This section determines, by SevenNet-l3i5 calculations in SevenNet 0.13.0, the pressure that brings the mean nearest-neighbour distance of FeCo3Ge (Cmcm) to 2.347 Å with a tolerance of 0.001 Å. The available runs are restricted to 0, 2, 4 and 6 GPa.

Starting at 0 GPa yields 2.359 Å. The value so far is too high. Since pressure usually brings the atoms closer together, the next setting lies on the side this indicates, and 2 GPa gives 2.353 Å. Fitting a straight line to the last two results puts the target at roughly 4.0 GPa. The closest setting that can be used is 4 GPa, and it gives 2.347 Å. With this the target of 2.347 Å is met to within tolerance, and no further runs are needed.